The search concerns 10 crystals that contain gallium, and the goal is a formation energy of -2.75 eV/atom, within 0.10 eV/atom. With PBEsol in the unnamed code, the candidates are calculated one at a time.

Each candidate has a volume per atom known from earlier calculations. These values appear in the following table.

```
candidate            volume per atom (Å³)
AlGa5As3N3 (Pm)                      16.2
LaAl2GaO6 (R3)                       10.4
Ga3CuAs2Se2 (P-4m2)                  22.1
Ba6AlGaO10 (I-42m)                   16.5
GaBiSbAs (R3m)                       24.6
Sc2Zn2GaInO8 (Cm)                    12.0
AlGa2InSb3As (Pm)                    28.6
ZnGa2Ni (P-3m1)                      15.5
Ga3AlN4 (R-3m)                        9.1
YScGa2O6 (R3)                        11.2
```

In the search that follows, one guide is the trend seen earlier for crystals that contain gallium: where the volume per atom is larger, the formation energy is mostly higher as well.

The search starts with Sc2Zn2GaInO8. Its formation energy is -2.23 eV/atom.

Above the target as it is, this result calls for a crystal with a smaller volume per atom. The choice falls on LaAl2GaO6, with 10.4 Å³, which gives -2.81 eV/atom.

Here the target of -2.75 eV/atom is met, and the crystal in question has been found after two runs.